This part of the data set asks which of 9 crystals that contain gallium has an effective electron mass of 0.459 mₑ, within 0.020 mₑ. The effective electron mass is calculated for one candidate at a time with AM05 in SIESTA 5.4.2. For each candidate, the minimum direct gap is already known from previous calculations. These values are listed below.

```
candidate           minimum direct gap (eV)
Al6GaAs6N (Cm)                        0.610
Al2GaInSb4 (P-4m2)                    0.498
AlGa4As2P3 (R3m)                      1.245
AlGaCu2O4 (P-3m1)                     2.049
AlGa2As3 (Cm)                         0.679
GaInO3 (R3c)                          1.555
Ga5AsP4 (R3m)                         1.315
YScGaN3 (P3m1)                        1.732
Al2GaBN4 (I-42m)                      2.994
```

For crystals that contain gallium, the minimum direct gap and the effective electron mass have mostly risen together in earlier results. Those with a larger minimum direct gap tend to have a larger effective electron mass, and this guides the choice.

1. The first candidate is AlGa2As3, and its effective electron mass comes out as 0.054 mₑ.
2. To bring the result up, the search picks a crystal with a larger minimum direct gap: AlGaCu2O4 (2.049 eV). It gives 0.512 mₑ.
3. Drawing a straight line through the last two points gives a minimum direct gap of roughly 1.890 eV for the target, and the nearest remaining candidate, YScGaN3 (1.732 eV), yields 0.348 mₑ.

This search did not find a matching crystal in three runs. Its results, read together with the search rule, place the wanted minimum direct gap between 1.732 eV and 2.049 eV. No untried candidate has a minimum direct gap within those bounds. The closest value obtained was 0.512 mₑ, for AlGaCu2O4.